Which of 15 crystals that contain gallium has a band gap of 0.315 eV, within 0.070 eV? The band gap is calculated with r2SCAN in the unnamed code, one candidate at a time. Before these calculations, each structure was relaxed with PBEsol. The mean atomic mass of each candidate is already known:

| candidate | structure | mean atomic mass (u) |
|---|---|---|
| GaIn3N4 | Pm | 58.8 |
| Mn3Ga | Fm-3m | 58.6 |
| Ga2In4Sb5N | P3m1 | 101.8 |
| Mn6GaSn | P-6m2 | 64.8 |
| AlGa4P5 | R3m | 46.1 |
| NbMnGa2 | Pmn2_1 | 71.8 |
| AlGa2InS6 | R3 | 47.4 |
| GaFe2BiO6 | R3 | 48.6 |
| AlGa3P2N2 | Cm | 40.8 |
| La2GaFeO6 | P4/mmm | 49.9 |
| Ga2In2As3N | Pm | 76.0 |
| Sc2GaIn2N5 | R3m | 45.9 |
| GaAlP2 | Pmc2_1 | 39.7 |
| ScGaIn2N4 | R-3m | 50.0 |
| Sc2GaInSiO8 | Cm | 33.1 |

The choice is guided by earlier results for crystals that contain gallium: a higher mean atomic mass usually comes with a smaller band gap. The search starts with GaAlP2, which gives 1.714 eV. The value lies above the target, so Mn6GaSn is chosen for its higher mean atomic mass, 64.8 u. It yields 0.000 eV. The last two results, joined by a straight line, suggest a mean atomic mass of about 60.2 u. The nearest candidate still available is GaIn3N4 at 58.8 u. It gives 0.357 eV. The result is within the tolerance. This crystal is the one sought, found after three runs.